**Which thickness of a film with (111) faces sets the electron affinity of SrF2 (fluorite) to a given value**

Target: electron affinity of SrF2 (fluorite) equal to 1.118 eV within 0.004 eV, varying thickness of a film with (111) faces. Method HSE06@PBE, code GPAW. The input structures are PBE-relaxed. Only 6.8, 10.1, 13.5 and 16.9 Å can be run, and nothing in between.

First run, at 10.1 Å: 1.171 eV. That is too high, and one run does not show which direction helps, so I ran 6.8 Å as well: 1.205 eV. That step went the wrong way, so next is 13.5 Å, on the other side: 1.136 eV. Not far enough yet, so further along at 16.9 Å. Result: 1.119 eV. That meets the target: 16.9 Å gives 1.119 eV, after four runs.